Task: find the pressure that gave Pd6Si2Ge (P-6) a density of 9.53 g/cm³, to within 0.02 g/cm³. The calculations were done with PW91 in VASP 6.6.1. Only 0, 3, 6 and 9 GPa were open to calculation, so the answer had to be chosen from among these values.

We began at 6 GPa and obtained 9.87 g/cm³. The result so far was too high. Since pressure raises the density, the next run used 3 GPa, which gave 9.71 g/cm³. According to a straight line through the two latest points, the target lay near −0.4 GPa. A run at 0 GPa, as close to this as possible, gave 9.54 g/cm³. The result was close enough to 9.53 g/cm³, within the tolerance, and the search stopped here.